Find the thickness of a film with (0001) faces at which SiO2 (P3_221) has a minimum direct gap of 3.673 eV, within 0.010 eV. The runs use PW91 in GPAW 26.7.0. The geometries come from an earlier relaxation with another method, PBEsol. We may compute the crystal at 5.5, 9.1, 12.7 and 16.4 Å and at no other setting.

Start at 16.4 Å: the result is 3.955 eV.

Too high already at the end setting: this leaves only the settings on one side. Trying 9.1 Å next gives 3.841 eV.

Not far enough yet. The next run, further along at 5.5 Å, gives 3.676 eV.

Close enough to 3.673 eV, within the tolerance. Done.